**Finding the biaxial strain in the (001) plane that gives Si7Ge3 (Imm2) a target strain normal to the plane**

I wanted to find the biaxial strain in the (001) plane at which Si7Ge3 (Imm2) has a strain normal to the plane of -0.70 %, give or take 0.10 %, and used Tersoff in LAMMPS 22 Jul 2025 to get there. Runs are only possible at -1.6, -0.8, +0.8 and +1.6 %, so I'll stick to those.

My first run was at -1.6 %, which gives 1.51 %.

So far the value is too high. We know that a crystal that is stretched in a plane usually gets thinner across it, so the next setting I tried was +0.8 %. It gave -0.74 %.

That meets the target within the tolerance, after two runs.